The question is which share of Ca replaced by Li brings the mean nearest-neighbour distance of Ca (fcc) to 3.802 Å within 0.040 Å. I calculate this with PBEsol in SIESTA 5.4.2. I can give results for 0, 25, 50, 75 and 100 % only, since these are the settings at which runs are possible.

The first run, at 25 %, gives 3.703 Å.

Too low so far. Since a single run does not fix the direction, I run at 75 % as well and get 3.337 Å.

A linear estimate from the last two runs puts the target near 11 %, so I run at 0 %, the closest available setting. It gives 3.826 Å.

It meets the target of 3.802 Å within the tolerance, so I made no further runs.